For AlBAs2 (P-4m2), we look for the pressure that brings the minimum direct gap to 0.54 eV, within 0.01 eV. Each setting is calculated with PBEsol, using VASP. The calculations are limited to 0, 2, 4 and 6 GPa, and no other settings are possible.

We start at 0 GPa and obtain 0.58 eV.

First run: extreme setting, value too high. Only the settings on one side remain, so 2 GPa comes next. Result: 0.54 eV.

That is close enough to the target 0.54 eV, and the search ends after two runs.